Target: a density of 9.058 g/cm³ for NbRu4MoC6 (P-6m2), within 0.010 g/cm³. The setting varied is strain along [0001] under uniaxial stress, and the density is calculated with PBEsol using Quantum ESPRESSO. Runs are available only at 0, +1.5, +3 and +4.5 %.

A first calculation at 0 % returns 9.257 g/cm³. So far the value is too high, and stretching a crystal usually lowers its density. On that basis +3 % is next. Outcome: 9.134 g/cm³. A straight line through the last two runs reaches the target at about +4.9 %. The nearest available setting is +4.5 %, which gives 9.060 g/cm³. Since this is within tolerance, the search ends after three runs.